**Sheets that contain molybdenum: selection by minimum direct gap**

Task: find which of 12 sheets that contain molybdenum has a minimum direct gap of 1.49 eV, within 0.05 eV. The minimum direct gap is calculated for one candidate at a time with PBE+D3(BJ) in VASP.

Table of mean nearest-neighbour distances for all candidates, taken from earlier calculations:

```
candidate           form  mean nearest-neighbour distance (Å)
W2MoSe2S4   single layer                               2.4334
Mo3SeS5     single layer                               2.4136
W2Mo2Se3S5  single layer                               2.4340
WMoSe4          3 layers                               2.5321
W2Mo2Te3S5      2 layers                               2.4769
WMoTe3S         3 layers                               2.5635
Mo2TeSeS2   single layer                               2.4803
MoPBr       single layer                               2.5091
WMoTe4      single layer                               2.7407
Mo2TeSe3    single layer                               2.5613
WMo2Se2S4       2 layers                               2.4275
W3MoTeS7        2 layers                               2.4276
```

In earlier results for sheets that contain molybdenum, mean nearest-neighbour distances and minimum direct gaps mostly moved in opposite directions: a larger mean nearest-neighbour distance, a smaller minimum direct gap. This trend guides the selection here.

1. W2Mo2Se3S5 is calculated first and gives 1.71 eV.
2. Too high. Moving to a larger mean nearest-neighbour distance, Mo2TeSeS2 (2.4803 Å) is calculated and yields 1.50 eV.

That matches the target of 1.49 eV, so this crystal is the one sought. The search is complete after two runs.